**Tuning the mean nearest-neighbour distance of InAg (R-3m) through the biaxial strain in the (0001) plane**

Which biaxial strain in the (0001) plane gives InAg (R-3m) a mean nearest-neighbour distance of 2.939 Å? We accept any result within 0.001 Å. To find out, we run PBEsol calculations in VASP. Only the following settings can be chosen for a run: 0, +1, +2 and +3 %.

The first run is at 0 %. It gives 2.942 Å. The first run sat at one end of the range of settings, and its result came out too high. That leaves settings on one side only. The next run, at +1 %, gives 2.939 Å. We have hit the target within the tolerance. The search is over.